Setting the density of YTaO4 (P2/c) by adjusting the pressure

Target: a density of 7.707 g/cm³ for YTaO4 (P2/c), within 0.030 g/cm³. The pressure is varied in SevenNet-0+D3(BJ) runs with SevenNet. Runs are possible only at 0, 5, 10 and 15 GPa.

Starting at 0 GPa gives 7.444 g/cm³.

The current result is too low. This points to 10 GPa, because pressure raises the density, and the run at 10 GPa gives 7.918 g/cm³.

The linear estimate from the last two runs is about 5.5 GPa, so the next run is at 5 GPa, the nearest setting: 7.697 g/cm³.

This is within tolerance of the target, so the search ends.